## Tuning the mean nearest-neighbour distance of GaInP2 (R3m) through the share of P replaced by Sb

To find the share of P replaced by Sb at which GaInP2 (R3m) attains a mean nearest-neighbour distance of 2.4514 Å, within 0.0200 Å, we performed a series of PBE calculations with CP2K 2026.2. Since runs are possible only at 0, 25, 50, 75 and 100 %, the answer is restricted to these values.

An initial calculation at 75 % yields 2.6367 Å. The result lies above the target. Because one run alone does not indicate the direction of change, we carried out a second calculation at 25 %, which yields 2.4835 Å. Although the change went the right way, it was too small, and the next calculation was therefore made further on, at 0 %. It yields 2.4378 Å. The result is thus within the tolerance, and the search concluded after three runs in total. If one interpolates between the runs, the target of exactly 2.4514 Å is reached near 7.4 %.